The task is to find a crystal with a volume per atom of 18.37 Å³, within 0.60 Å³. There are 10 crystals of two elements to choose from. We calculate them one by one with PBE+D3(BJ) in the unnamed code. For each candidate we already know the mean atomic mass:

\begin{tabular}{lr}
\hline
candidate & mean atomic mass (u) \\
\hline
LaTe2 (Pa-3) & 131.4 \\
ZrTe2 (Cmce) & 115.5 \\
Se3O4 (Pmmm) & 43.0 \\
In2Se3 (Pnma) & 93.3 \\
AlBr3 (C2/m) & 66.7 \\
NiS (P4/nmm) & 45.4 \\
Bi8Te9 (R-3m) & 165.9 \\
NbCl4 (C2/m) & 46.9 \\
P2S3 (C2/m) & 31.6 \\
AuBi (P4/mmm) & 203.0 \\
\hline
\end{tabular}

Among crystals of two elements, a higher mean atomic mass mostly goes with a larger volume per atom. Earlier results show this. It guides our choice.

Our first choice is In2Se3. The calculated volume per atom is 29.59 Å³. This is too high. So we pick a crystal with a lower mean atomic mass: P2S3, with 31.6 u. It gives 18.67 Å³. It is within the tolerance, so the search ends with this crystal.